# Which of the crystals that contain strontium has the elastic constant C11 we need

Which of these 11 crystals that contain strontium has an elastic constant C11 of 89.0 GPa, to within 10.0 GPa? We work through them one at a time with PBE in CP2K. For each candidate, the mean nearest-neighbour distance is known from earlier calculations and is given in the following table.

```
candidate                  mean nearest-neighbour distance (Å)
SrAs2O6 (P-31m)                                          1.960
SrTaO3 (cubic perovskite)                                2.191
BaSrSO (R3m)                                             2.854
SrTe2 (Pa-3)                                             2.994
SrCaO2 (P-6m2)                                           2.501
BaSrZr2O6 (I-42m)                                        2.248
Sr2NbSbO6 (P4/mmm)                                       2.235
BaSrZn2Ge2 (P-6m2)                                       2.863
SrLi3InTe4 (P-43m)                                       2.893
SrGa2Pd2 (I4/mmm)                                        2.733
SrHfO3 (cubic perovskite)                                2.235
```

For crystals that contain strontium, earlier results show an elastic constant C11 that is mostly lower where the mean nearest-neighbour distance is larger. We let this guide which candidate to try. We begin with SrHfO3 and obtain 330.3 GPa. Too high. The next candidate is SrTe2, with a larger mean nearest-neighbour distance of 2.994 Å, and it gives 43.8 GPa. Fitting a straight line to the last two results gives an estimated mean nearest-neighbour distance of 2.874 Å. BaSrZn2Ge2, at 2.863 Å, is the best match left. It yields 95.4 GPa. That is within the tolerance, so this is the crystal we were looking for.